**Target formation energy among crystals that contain mercury**

The search covers 9 crystals that contain mercury and looks for a formation energy of −0.719 eV/atom within 0.030 eV/atom. Each candidate is calculated in turn with r2SCAN in GPAW. The following table gives the mean atomic mass of every candidate, known in advance.

| candidate | structure | mean atomic mass (u) |
|---|---|---|
| Cd2HgTe2S | Imm2 | 118.78 |
| MgCd2HgTe2S2 | Cm | 96.13 |
| Cu4Hg2GePbSe2S6 | Cm | 80.34 |
| Mg2Cd3Hg3Te8 | P222 | 125.53 |
| LiHgCl3 | cubic perovskite | 62.78 |
| Cu2HgSiO4 | Pmn2_1 | 52.47 |
| MgHg2Te3 | I-4m2 | 134.71 |
| ScHgF4 | R-3m | 53.59 |
| ZnHgS2 | R3m | 82.52 |

Among crystals that contain mercury, earlier results show that a higher mean atomic mass mostly goes with a higher formation energy. This guides the choice of candidates. First, MgHg2Te3 is calculated. Its formation energy is −0.496 eV/atom. This is too high, so the next candidate has a lower mean atomic mass: Cd2HgTe2S, with 118.78 u. It gives −0.471 eV/atom. Against the rule of thumb, Cd2HgTe2S moved the result away from the target. Mean atomic mass alone does not decide, and the search goes on. To lower the result, MgCd2HgTe2S2 is tried, with a lower mean atomic mass of 96.13 u. It gives −0.704 eV/atom. This is the crystal being looked for. The search ends after three runs.